# Screening crystals that contain tantalum by their Young's modulus

Our task is to find a crystal. It should have a Young's modulus of 466 GPa, within 10 GPa. The candidates are 16 crystals that contain tantalum, and we calculate them one by one with PET-OMat-S in UPET.

Earlier calculations give the formation energy of each candidate. The table below lists these values.

\begin{tabular}{lr}
\hline
candidate & formation energy (eV/atom) \\
\hline
Ta4Se3SN4 (I4mm) & -0.7746 \\
Ta3Nb2 (I4/mmm) & 0.0033 \\
TaMoB4 (P-6m2) & -0.5138 \\
TaVSi4 (C222) & -0.4585 \\
Ta3NbC4 (C2/m) & -0.6141 \\
TaNb2P3 (Cm) & -0.9642 \\
TaInAs (C2) & 0.0608 \\
TiTaCN (Pmm2) & -0.7594 \\
TaNi2Si (P4mm) & -0.3021 \\
TaNb2W3 (P1) & -0.0515 \\
TaNbP8 (P4/mmm) & -0.2146 \\
TiTaAl2Co4 (P4/mmm) & -0.4601 \\
HfTa2C3 (Immm) & -0.7948 \\
ZrTa2W3C6 (Cm) & -0.2745 \\
Ta2NbCN2 (Ima2) & -0.8908 \\
TiTaAl2C4 (C2/m) & -0.1359 \\
\hline
\end{tabular}

Earlier results for crystals that contain tantalum show a trend. Those with a higher formation energy mostly have a lower Young's modulus. We use this to guide our choice.

1. The search starts at TaVSi4. There the Young's modulus is 312 GPa.
2. The result is below what we want. We turn to HfTa2C3, which has a lower formation energy of −0.7948 eV/atom. Its calculation gives 467 GPa.

That is a match. The crystal meets the target of 466 GPa, and the search ends after two runs.